At which strain along [001] under uniaxial stress does TaWSe4 (Pmmn) have a mean nearest-neighbour distance of 2.5518 Å? A deviation of up to 0.0005 Å is accepted. The search uses PBE+D3(BJ) calculations run in VASP. The set of accessible settings is limited to -1, 0, +1 and +2 %.

Run 1: +2 %. Result: 2.5583 Å. The last result was too high. It follows from physics that stretching a crystal usually moves its atoms apart. The search accordingly proceeds to +1 %. The run gives 2.5561 Å.

The last two results define a straight line. It meets the target near -1.0 %. The next run is at -1 %, the nearest available setting, and gives 2.5485 Å. By a straight line through the last two points, the target lies near -0.1 %. 0 % is the nearest setting available. It yields 2.5521 Å. This lies within the tolerance. The search ends after four runs.